# Finding the right strain along [010] under uniaxial stress for a target minimum direct gap of Ba3Ti2SnO9 (Pmm2)

At what strain along [010] under uniaxial stress is the minimum direct gap of Ba3Ti2SnO9 (Pmm2) equal to 2.50 eV, within 0.03 eV? We settle this with PBEsol calculations in VASP 6.6.1. Only the settings 0, +1.5, +3 and +4.5 % can actually be computed here.

Starting at 0 %, we obtain 2.69 eV. We started at the edge of the range and landed too high. From here the search can only go one way, so we try +3 %. This gives 2.58 eV.

Going by a straight line through the two latest runs, the target sits at about +5.2 %. We run at +4.5 % and obtain 2.44 eV. The target of 2.50 eV lies between the results for +3 % and +4.5 %, but neither is within the tolerance. The closest is +4.5 %, with 2.44 eV. A straight line between the two results would reach the target at about +3.9 %.